We search 11 films with (110) faces for one whose electron affinity equals 1.18 eV within 0.10 eV. Each candidate requires a calculation with r2SCAN, carried out in VASP. The calculations use structures that had previously been relaxed with PBEsol.

Values of the band gap from earlier calculations are available for all candidates and are listed below.

| candidate | crystal structure | film | band gap (eV) |
|---|---|---|---|
| Ba2PtH6(110) | Cmce | 5.4 Å | 2.42 |
| MgCdSe2(110) | I-42d | 10.6 Å | 2.48 |
| GaSb(110) | zinc blende | 13.0 Å | 0.65 |
| B4As3N(110) | – | 14 Å, N at the surface | 0.17 |
| Sn4Pb2Te3Se3(110) | P2/m | 7.6 Å | 0.68 |
| Si(110) | C2/m | 10.2 Å, H-capped | 1.64 |
| GaAs(110) | zinc blende | 10.1 Å | 1.01 |
| CsTlICl(110) | P4mm | 10.2 Å | 3.18 |
| MgSiAs2(110) | I-42d | 10.5 Å | 1.14 |
| YbH2(110) | Pnma | 4.4 Å | 3.45 |
| SiGe7(110) | C2/m | 13.0 Å, H-capped | 0.85 |

For films with (110) faces, earlier results indicate that a larger band gap mostly goes with a smaller electron affinity, and the choice of candidates is guided by this. We begin with CsTlICl(110), which gives 1.87 eV. Too high. We move to a larger band gap and take YbH2(110), whose band gap is 3.45 eV. The result is 1.18 eV. This agrees with the target of 1.18 eV within the tolerance, which identifies the crystal sought after two runs.